### Determination of the biaxial strain in the (110) plane at which MgCd4Ag5 (P4/mmm) reaches a specified density

The following runs, performed with r2SCAN in VASP 6.6.1, seek the biaxial strain in the (110) plane that brings the density of MgCd4Ag5 (P4/mmm) to 9.165 g/cm³, with a tolerance of 0.020 g/cm³. Calculations are available only at the following settings: -3, -2, -1 and 0 %.

The search begins at 0 %, where the result is 9.050 g/cm³. So far the result is too low. It is known that stretching a crystal usually lowers its density. The search therefore moves to -2 %, which yields 9.286 g/cm³. Linear estimation from the two latest results suggests a setting of about -1.0 %. The nearest one available, -1 %, returns 9.165 g/cm³. The result is within the tolerance, so no further run is needed. In total, three runs were made.